**The minimum direct gap of Zn2SeS (P-4m2) as a function of biaxial strain in the (110) plane**

The aim was to find the biaxial strain in the (110) plane at which the minimum direct gap of Zn2SeS (P-4m2) came to 1.851 eV, within 0.010 eV. The runs used r2SCAN in VASP 6.6.1. The atomic positions and cells came from an earlier relaxation with PBE. Only a fixed set of settings was available for the simulations: 0, +0.8, +1.6 and +2.4 %.

Starting at 0 %, the calculation returned 2.042 eV. Since the first run, at one end of the settings, had landed too high, the remaining candidates all lay on one side of it. The calculation at +0.8 % followed and returned 1.975 eV. A straight line through the last two runs reached the target at about +2.28 %. The nearest available setting was +2.4 %, which gave 1.845 eV. With that, the target of 1.851 eV was met, and the search stopped.